## Search over the strain along [0001] under uniaxial stress for a target minimum direct gap of GaIn3Se4 (P3m1)

This search looked for the strain along [0001] under uniaxial stress that gave GaIn3Se4 (P3m1) a minimum direct gap of 0.355 eV, within 0.008 eV. The minimum direct gap was calculated with PBE+D3(BJ), using GPAW. We were able to run the calculations at -1, -0.5, 0, +0.5 and +1 % and at no other settings.

The first setting tried was 0 %, and the result was 0.331 eV.

The value was below the target. Since one run could not show the direction, a second run was made at +0.5 %, which gave 0.369 eV.

The search stopped with no setting inside the tolerance. Between the neighbouring settings 0 % and +0.5 % the result passed 0.355 eV, but neither point was near enough. The closest was +0.5 %, which gave 0.369 eV. Drawing a straight line between the two results gave roughly +0.32 % for the target.